The volume per atom of BN (P-6m2) depends on the strain along [1-100] under uniaxial stress. We look for the setting that gives 8.82 Å³, within 0.01 Å³. Each run uses r2SCAN+rVV10 in VASP. Our data set gives results at 0, +1, +2 and +3 % only.

The first run, at 0 %, gives 8.74 Å³.

Physics points the way here: stretching a crystal usually gives it more volume. With the value too low, we pick +1 %. The result is 8.81 Å³. This meets the target. At +1 % the value is 8.81 Å³, close enough to 8.82 Å³. The search takes two runs.